Finding the biaxial strain in the (0001) plane that gives CuPt (R-3m) a chosen strain normal to the plane

The aim is to find the biaxial strain in the (0001) plane for which CuPt (R-3m) has a strain normal to the plane of 0.88 %, with a tolerance of 0.09 %. Each run is a calculation with LDA in VASP 6.6.1. Keep in mind that runs exist for -1, -0.5, +0.5 and +1 % only.

Starting at +0.5 %, we obtain −0.43 %.

The value so far is too low. Since a crystal that is stretched in a plane usually gets thinner across it, the next run moves to −1 %, which gives 0.87 %.

This is within tolerance: 0.87 % at −1 %. The search took two runs.